Finding the biaxial strain in the (001) plane that gives AlInSbAs (Pmm2) the wanted density

Question: at which biaxial strain in the (001) plane does AlInSbAs (Pmm2) reach a density of 4.786 g/cm³, to within 0.005 g/cm³? The answer comes from PBE calculations run in VASP. We only have calculations at -1, -0.5, 0, +0.5 and +1 %, so those are the settings to choose from.

At 0 %, the first result is 4.738 g/cm³. The value so far is too low. Since stretching a crystal usually lowers its density, the next setting to try is -0.5 %, which gives 4.762 g/cm³. Going by a straight line through the last two runs, the target should be at about -1.00 %. Running at the nearest setting, -1 %, gives 4.787 g/cm³. That is within the tolerance, so the search stops here.